Matching a required effective hole mass within crystals of space group Cm

Of 9 crystals of space group Cm, which reaches an effective hole mass of 0.38 mₑ, within 0.05 mₑ? Calculations with PBE in CP2K 2026.2 answer this, one candidate at a time. The structures used here were relaxed with PBEsol in advance.

The band gap of each candidate, known from earlier calculations, is listed below.

```
candidate,band gap (eV)
Sc5AlN6,0.7
YSc2InN4,0.8
CdPbTe2,0.8
Al2Ga4AsP5,1.4
YSc3Al2N6,2.1
ZrHfGe2O8,3.6
YSc3B2N6,2.1
AlGaB2N4,4.0
YSc3Ga2N6,2.0
```

Earlier results for crystals of space group Cm show that a larger band gap mostly goes with a larger effective hole mass. This guides the choice of candidates.

1. The search starts with YSc3B2N6, which gives 1.53 mₑ.
2. This is too high, so the next candidate has a smaller band gap: Sc5AlN6, with 0.7 eV. It gives 0.37 mₑ.

This meets the target within the tolerance, so the search ends here with this crystal.